The goal is a density of 6.95 g/cm³, within 0.01 g/cm³, for KLaHfNbO6 (F-43m). The setting to adjust is the pressure, and each run uses PBEsol in VASP 6.6.1. Runs can only be set up at the following settings: 0, 1.5, 3 and 4.5 GPa.

We start at 0 GPa and obtain 6.85 g/cm³. So far the result is too low, and it is known that pressure raises the density. The search therefore continues with 3 GPa and obtains 6.95 g/cm³. This result lies within the tolerance, and the search ends here.